This section finds the strain along [100] under uniaxial stress giving WMo3O12 (Pm) an effective electron mass of 1.176 mₑ, within 0.030 mₑ, using rev-vdW-DF2 calculations in Quantum ESPRESSO 7.5. The permitted settings are -2.4, -1.2, 0, +1.2 and +2.4 %. No other values can be requested.

The first run, at 0 %, gives 0.882 mₑ. Since the result falls short of the target and one run cannot show the trend, +2.4 % is tried next. Result: 1.169 mₑ. This value meets the target within the tolerance, and the search is finished after two runs.